# Screening of crystals of two elements by elastic constant C44

A search was made among 14 crystals of two elements for an elastic constant C44 of 59 GPa, within 2 GPa, with each candidate calculated in turn using CHGNet 0.3.0 in the chgnet package.

Earlier calculations had already provided the volume per atom for each candidate, as shown below.

| candidate | structure | volume per atom (Å³) |
|---|---|---|
| TaN | WC type | 10.915 |
| ZrAu2 | I4/mmm | 19.369 |
| WP | WC type | 14.448 |
| Mg2Sn | antifluorite | 26.355 |
| TmMg3 | Cu3Au type | 24.846 |
| CaPd5 | P6/mmm | 18.638 |
| HgSe | zinc blende | 30.896 |
| InP | zinc blende | 26.431 |
| Ga2Au | antifluorite | 19.957 |
| InAs | zinc blende | 29.602 |
| AlPt | CsCl type | 14.756 |
| W3Mo | P4/mmm | 16.132 |
| GdIn3 | Cu3Au type | 25.530 |
| Mg2Ni | antifluorite | 19.192 |

The choice of candidates was guided by earlier results for crystals of two elements, in which the elastic constant C44 was mostly lower where the volume per atom was larger.

Starting with ZrAu2, the calculation gave 3 GPa. Being too low, the result led to the choice of TaN, a crystal with a smaller volume per atom of 10.915 Å³, which yielded 77 GPa. A straight line through the last two results put the target at a volume per atom of about 12.971 Å³. Of the candidates left, WP came nearest, at 14.448 Å³, and it gave 35 GPa. The search ended without a match. The results so far, together with the rule that guided the search, placed the volume per atom of the wanted crystal between 10.915 Å³ and 14.448 Å³, but none of the untried candidates had a volume per atom in that range. The closest result was that of TaN, at 77 GPa.